## Tuning the density of WO3 (ReO3 type) by varying the biaxial strain in the (001) plane

Using PET-OMat-S in UPET, we searched for the biaxial strain in the (001) plane at which WO3 (ReO3 type) has a density of 6.52 g/cm³, within 0.02 g/cm³. Only -1.5, -0.75, 0, +0.75 and +1.5 % are available as settings for the runs.

The run at +0.75 % gives 6.61 g/cm³.

The current result is too high. Because stretching a crystal usually lowers its density, the search moved to +1.5 %, which gave 6.52 g/cm³. This lies within the tolerance, which ends the search after two runs.